### A crystal with the target effective electron mass among crystals that contain phosphorus

The question is which of 15 crystals that contain phosphorus reaches an effective electron mass of 0.39 mₑ within 0.01 mₑ. Each candidate gets its own LDA calculation in Quantum ESPRESSO. The crystal structures were relaxed beforehand with PBE, not with the method used here. From earlier calculations I already have the band gap for every candidate, listed below.

```
candidate             band gap (eV)
Al3GaP2N2 (Pm)                 0.56
B6P5N (P31m)                   0.86
B3PN2 (Cmc2_1)                 2.94
AlIn2AsP2 (P3m1)               0.58
Al4As3P (P3m1)                 1.51
Al3AsP2 (Pmm2)                 1.18
Al4As3PO16 (I-4)               4.27
Al3In3SbAs3P2 (P31m)           0.39
B3P2N (P3m1)                   0.44
Al4AsP3 (Amm2)                 1.23
B3P2N (Cmc2_1)                 1.68
BP (wurtzite)                  0.95
AlGa2As2P (I-4m2)              0.87
Ga5As2P3 (R3m)                 0.59
Al2AsP (R3m)                   1.30
```

For crystals that contain phosphorus, earlier results suggest that the effective electron mass is mostly larger when the band gap is larger. I pick the next candidate with this in mind.

Starting with Al3GaP2N2, I obtain an effective electron mass of 0.23 mₑ.

The value falls short, so the next candidate is Al4As3P, with the larger band gap of 1.51 eV. I get 0.33 mₑ.

Drawing a straight line through the two most recent results, the target corresponds to a band gap of roughly 2.08 eV. Of the candidates left, B3P2N (Cmc2_1) (1.68 eV) is nearest, and its result is 0.37 mₑ.

To bring the value up I go to a larger band gap: B3PN2 at 2.94 eV gives 0.39 mₑ.

The result is close enough to 0.39 mₑ, which makes this the crystal I was after.